At what strain along [0001] under uniaxial stress does the minimum direct gap of Li3Bi (P6_3/mmc) reach 0.948 eV within 0.007 eV? Runs with PBE in Quantum ESPRESSO 7.5 settle this. Calculations are available only at -2.4, -1.6, -0.8 and 0 %, so the answer must be chosen from these settings.

Starting at 0 % gives 0.816 eV.

A value below the target at the extreme first setting leaves only the settings on one side. Of these, -1.6 % comes next and yields 0.905 eV.

The last two points, joined by a straight line, meet the target at roughly -2.37 %. The closest available setting is -2.4 %, with a result of 0.948 eV.

This meets the target: at -2.4 %, the value is 0.948 eV, found after three runs.